Which of 11 crystals of space group P6_3mc has a Young's modulus of 130.94 GPa, within 6.00 GPa? To answer this, the candidates are calculated one at a time with MACE-MPA-0 in MACE 0.3.16. The following table collects known values. It lists the volume per atom of each candidate, as found in earlier calculations.

```
candidate  volume per atom (Å³)
VAlC2                    11.781
SnC                      16.150
Li6MgO4                   9.391
MgZnSe2                  25.499
ZrAlWC                   14.880
NdAuPb                   26.496
Mg2HgS3                  24.539
VGaC2                    12.076
BaIn2SbP                 32.958
La7Co3                   27.835
SrIn2SbP                 30.966
```

Earlier work on crystals of space group P6_3mc gives a rule. A larger volume per atom mostly means a lower Young's modulus. The search follows this rule. The first candidate is BaIn2SbP. Its Young's modulus comes out as 49.26 GPa. This is too low. So the next candidate should have a smaller volume per atom. It is MgZnSe2, with a volume per atom of 25.499 Å³. It gives 54.09 GPa. The value is too low. So the search moves to a smaller volume per atom. The next candidate is ZrAlWC (14.880 Å³), which gives 212.83 GPa. This is too high. So the next candidate should have a larger volume per atom. It is Mg2HgS3, with a volume per atom of 24.539 Å³. It gives 46.75 GPa. The result is too low. The next candidate is SnC, with a smaller volume per atom of 16.150 Å³. It gives 129.06 GPa. The value is close enough to 130.94 GPa. This crystal is therefore the answer.